**Control of the strain normal to the plane of HfVO4 (Pc) by the biaxial strain in the (001) plane**

Which biaxial strain in the (001) plane gives HfVO4 (Pc) a strain normal to the plane of 1.0 %, within 0.2 %? Runs with PET-OMat-S in UPET settle the question. Calculations are available only at the following settings: -2, -1, +1 and +2 %.

The search begins at −2 %, with a result of 1.9 %. The value so far is too high. Since a crystal that is stretched in a plane usually gets thinner across it, the next run uses −1 %, which gives 0.9 %. The value falls inside the tolerance around the target, 1.0 %, and the search ends.